Which biaxial strain in the (111) plane gives Ni (fcc) a volume per atom of 10.48 Å³, within 0.02 Å³? Runs with PBEsol in VASP are carried out until this is settled. Calculations can be carried out only at the following settings: -0.75, 0, +0.75 and +1.5 %.

The first run, at 0 %, gives 10.37 Å³.
It is known that stretching a crystal usually gives it more volume. With the present value too low, the search therefore continues with +1.5 %, and the result is 10.58 Å³.
A straight line through the last two runs reaches the target at about +0.79 %. The nearest available setting is +0.75 %, which gives 10.47 Å³.
Since this is within the tolerance, the search is complete.